We are looking for a crystal among 10 elemental crystals whose maximum zone-centre phonon frequency without LO shift is 494.2 cm⁻¹, to within 20.0 cm⁻¹. Each candidate is calculated with r2SCAN+D3(BJ) in GPAW, one after the other. For each candidate, the mean nearest-neighbour distance is known from previous calculations, as listed below.

```
candidate  structure  mean nearest-neighbour distance (Å)
S             P3_121                                2.072
Ge           diamond                                2.448
C            diamond                                1.539
Cd               hcp                                2.961
Te            P3_121                                2.843
S             P3_221                                2.072
Tl               hcp                                3.378
Sn           diamond                                2.827
As              R-3m                                2.513
Se            P3_121                                2.385
```

Earlier results for elemental crystals show that those with a larger mean nearest-neighbour distance mostly have a lower maximum zone-centre phonon frequency without LO shift. We use this to guide the choice of candidates.

For the first candidate, Tl, the result is 90.2 cm⁻¹. Since the value is too low, we picked Sn, which has a smaller mean nearest-neighbour distance of 2.827 Å. The result is 193.7 cm⁻¹. The result is below the target, which points to a crystal with a smaller mean nearest-neighbour distance. Next is Se (2.385 Å), giving 231.7 cm⁻¹. Too low. We therefore moved to a smaller mean nearest-neighbour distance and took S (P3_121), with 2.072 Å. It yields 483.4 cm⁻¹. This is within the tolerance, so this crystal is the one sought.